### Finding a crystal with a chosen Debye temperature among crystals that contain tin

The task is to find a crystal among 13 crystals that contain tin whose Debye temperature is 449.1 K. A deviation of 10.0 K is allowed. We calculate one candidate after another with rigid-ion Morse in LAMMPS. The volume per atom of each candidate was calculated earlier. The next table gives these values.

\begin{tabular}{lrr}
\hline
candidate & structure & volume per atom (Å³) \\
\hline
Mg4SiSnO8 & F-43m & 10.77 \\
Ba3Ti2SnO9 & Cmmm & 13.22 \\
Sr4GeSnO8 & C2/m & 14.02 \\
BaCaSn2O6 & P4/mmm & 13.48 \\
Mg4TiSnO8 & F-43m & 11.23 \\
Si3SnO8 & Pmmm & 9.22 \\
TiSnO4 & Cmmm & 11.20 \\
Zn2GeSnO6 & C2/m & 11.49 \\
Ba4ZrSnO8 & C2/m & 16.71 \\
Ba2CaSn3O9 & P4/mmm & 13.67 \\
BaSrZrSnO6 & Pmmm & 14.17 \\
SiGe2SnO8 & P2 & 9.82 \\
Zr2TiSnO8 & Pmma & 12.06 \\
\hline
\end{tabular}

Among crystals that contain tin, a larger volume per atom mostly goes with a lower Debye temperature. This is known from earlier results. It guides the choice of candidates.

First comes BaCaSn2O6. The calculated Debye temperature is 524.6 K.

This is too high. So we pick a crystal with a larger volume per atom: Sr4GeSnO8, with 14.02 Å³. It gives 447.1 K.

This crystal meets the tolerance. The search ends after two runs.